Which of 9 crystals that contain titanium has a volume per atom of 14.13 Å³, within 0.50 Å³? The volume per atom is calculated with rev-vdW-DF2 in CP2K, one candidate at a time. We already have the mean atomic mass for all candidates, as listed here.

| candidate | mean atomic mass (u) |
|---|---|
| TiMoTe3Se (P3m1) | 100.93 |
| TiMoSi4 (F222) | 42.69 |
| Ti3Nb (Cu3Au type) | 59.13 |
| TiPtSe2S2 (P2/m) | 77.50 |
| TiCu2AgMo (I4mm) | 75.76 |
| ZrTiSe2S2 (P3m1) | 60.19 |
| TiNbPb2O6 (P4/mmm) | 65.12 |
| TiSnTe4 (P3m1) | 112.83 |
| TiSnSe4 (C2/m) | 80.41 |

For crystals that contain titanium, earlier results suggest that mean atomic mass and volume per atom rise together: a higher mean atomic mass usually means a larger volume per atom. This is how the candidates are chosen.

First calculated: ZrTiSe2S2, giving 22.29 Å³.

Since the value lies above the target, we take TiMoSi4, whose mean atomic mass is lower at 42.69 u. Its result is 13.93 Å³.

The result is within the tolerance. This is the crystal we were searching for.